**A target formation energy among crystals that contain tungsten**

Which of these 9 crystals that contain tungsten has a formation energy of -0.79 eV/atom, within 0.07 eV/atom? We find out by calculating one candidate after another with RPBE in SIESTA. The table lists the known mean atomic mass of each candidate.

```
candidate  structure  mean atomic mass (u)
WMo3O8          Cmmm                  50.0
WMoO4           Pnc2                  57.3
ZrWSi           Ima2                 101.0
ZrWGe           Ima2                 115.9
TaRhW2        P4/mmm                 162.9
TiWN            P3m1                  81.9
TiCuIrW         P4mm                 121.9
CoW             Pmma                 121.4
RhW           P4/mmm                 143.4
```

Earlier results for crystals that contain tungsten show that those with a higher mean atomic mass mostly have a higher formation energy. That guides the choice here. The first crystal calculated is TaRhW2. Result: 0.03 eV/atom. Too high. So next a crystal with a lower mean atomic mass: CoW, whose mean atomic mass is 121.4 u. It gives 0.10 eV/atom. CoW went the wrong way, against the rule of thumb. The mean atomic mass does not decide everything. We continue. Since that is too high, we pick a crystal with a lower mean atomic mass, namely TiWN at 81.9 u. It gives -0.79 eV/atom. That settles it. This crystal is the one looked for.